# Finding the share of B replaced by Cl that gives TaNbB2 (Amm2) a chosen lattice parameter a

For TaNbB2 (Amm2), the lattice parameter a depends on the share of B replaced by Cl. The search seeks a lattice parameter a of 3.204 Å, within 0.020 Å. The calculations use UPET 0.3.1 with PET-OMAD-S. Calculations are available only at 0, 7.14, 12.5 and 25 %.

The search starts at 12.5 %. This gives 3.264 Å. This lies above the target. To find the direction, a run at 7.14 % follows. It yields 3.217 Å. The result lies within the tolerance. No further runs were needed.